Goal: a maximum zone-centre vibration frequency of 935.11 cm⁻¹ for NbB2 (P6/mmm), within 5.00 cm⁻¹, by tuning the share of Nb replaced by V. Calculations: PET-OMAD-S in UPET. The settings open to me are 0, 33.3, 66.7 and 100 %, and nothing else.

At 100 % the result is 948.28 cm⁻¹. My starting point was already at the end of the range, and the result there was too high. That leaves only one direction to go, so the next run was 33.3 %, which gave 858.80 cm⁻¹. I picked 66.7 %, between 33.3 % and 100 %, because the target lies between their results. It gives 935.29 cm⁻¹. Done. 66.7 % gives 935.29 cm⁻¹, close enough to 935.11 cm⁻¹. Exactly 935.11 cm⁻¹ would come at about 66.6 %, interpolating between runs.